Here's the question. At what biaxial strain in the (0001) plane does the maximum atomic spin moment of TaMnB4 (R3m) reach 1.58 μB, within 0.01 μB? We answer it with PBE calculations in SIESTA. The structures weren't relaxed with the same method. That was done beforehand with PBEsol. We can't pick any setting we like. We can run at -2, -1, 0, +1 and +2 %, and only there.

The first run is at 0 %, and it gives 1.47 μB. We're below the target. Which way to move? One run can't say. So we try −1 %, and get 1.43 μB.

Draw a straight line through the last two runs. It hits the target at about +2.8 %. The nearest setting we can use is +2 %. There we get 1.58 μB. That is inside the tolerance. We end the search after three runs.